## Choosing the biaxial strain in the (001) plane that gives NiPdTe4 (P2/m) a wanted strain normal to the plane

This search concerns NiPdTe4 (P2/m) and its strain normal to the plane. The target is 1.2 %, with a tolerance of 0.3 %. The setting to vary is the biaxial strain in the (001) plane, and the runs use PBE+D3(BJ) in VASP. Runs can be carried out at -3, -1.5, +1.5 and +3 % and at no other settings.

The first setting tried is +3 %. The calculation gives -2.4 %. The current value is too low. From physics, a crystal that is stretched in a plane usually gets thinner across it. The search therefore moves to -1.5 %. This run gives 1.3 %. That meets the target of 1.2 %. No further runs are needed. If we interpolate between the runs, exactly 1.2 % corresponds to about -1.38 %.